## Adjusting biaxial strain in the (0001) plane to reach a chosen density in WSi2 (P6_222)

Task: set the biaxial strain in the (0001) plane so that the density of WSi2 (P6_222) is 10.18 g/cm³, within 0.02 g/cm³. Method: PET-OMat-S. Program: UPET. The choice of setting is limited to -3.6, -2.4, -1.2 and 0 %.

The first run, at 0 %, gives 9.75 g/cm³.

The value so far is too low. Since stretching a crystal usually lowers its density, the next setting is -1.2 %. It gives 9.89 g/cm³.

Drawing a straight line through the last two results points to about -3.7 %. The next run is at -3.6 %, the nearest possible. It gives 10.18 g/cm³.

This is close enough. The search stops.